### Crystals that contain oxygen screened by bulk modulus

The question is which of 10 crystals that contain oxygen reaches a bulk modulus of 129.3 GPa to within 6.0 GPa. Candidates are calculated one after another with SevenNet-l3i5 in SevenNet 0.13.0.

The table below lists the volume per atom of each candidate, taken from earlier calculations.

```
candidate          volume per atom (Å³)
MgZn6CdO8 (Cm)                   12.913
K8NbGaO8 (C2/m)                  20.574
Mg4Cd3O7 (C2/m)                  11.494
LiBiO3 (R-3)                     13.066
ZnSn2PbO4 (I4mm)                 18.611
YIn2BiO6 (P-3m1)                 15.166
Sc2Ti2O7 (Fd-3m)                 10.963
Zr4HfO10 (R-3m)                  11.283
Sc2AsPO8 (I-4m2)                 11.435
HfTiPb2O6 (Fm-3m)                13.378
```

Within crystals that contain oxygen, the volume per atom and the bulk modulus have so far tended to move in opposite directions, those with a larger volume per atom mostly having a lower bulk modulus. This informs the selection.

The search starts with K8NbGaO8, which gives 22.9 GPa. Too low. Moving to a smaller volume per atom, the search takes YIn2BiO6, whose volume per atom is 15.166 Å³, and obtains 130.9 GPa. That identifies the crystal in question, and the search stops here.